The aim is to find, among 12 crystals of two elements, a crystal whose minimum direct gap equals 1.47 eV to within 0.20 eV. Candidates are evaluated successively by MS2 calculations with GPAW. The geometries used here were obtained from an earlier relaxation with r2SCAN.

The following table gives the known mean atomic mass for all candidates.

```json
[
  {"candidate": "SbF3 (Fm-3m)", "mean atomic mass (u)": 44.7},
  {"candidate": "BiF3 (Fm-3m)", "mean atomic mass (u)": 66.5},
  {"candidate": "SiSn (zinc blende)", "mean atomic mass (u)": 73.4},
  {"candidate": "GeTe (rock salt)", "mean atomic mass (u)": 100.1},
  {"candidate": "CO2 (rutile)", "mean atomic mass (u)": 14.7},
  {"candidate": "RuTe2 (Pa-3)", "mean atomic mass (u)": 118.8},
  {"candidate": "PtS (P4_2/mmc)", "mean atomic mass (u)": 113.6},
  {"candidate": "CO2 (P3_221)", "mean atomic mass (u)": 14.7},
  {"candidate": "SnO2 (fluorite)", "mean atomic mass (u)": 50.2},
  {"candidate": "Bi2O3 (P-4b2)", "mean atomic mass (u)": 93.2},
  {"candidate": "ZnS (wurtzite)", "mean atomic mass (u)": 48.7},
  {"candidate": "TiO2 (fluorite)", "mean atomic mass (u)": 26.6}
]
```

Earlier results for crystals of two elements show that those with a higher mean atomic mass mostly have a smaller minimum direct gap. This tendency guides the choice of candidates.

Calculation of the minimum direct gap of SbF3, the first candidate, gives 3.70 eV.

The result being too high, the search proceeds to Bi2O3, whose mean atomic mass of 93.2 u is higher. It returns 0.55 eV.

Drawing a straight line through the last two points, the target corresponds to a mean atomic mass near 79.0 u. Of those left, SiSn is closest at 73.4 u, and its result is 1.29 eV.

With this result, the desired crystal has been found after three runs in total.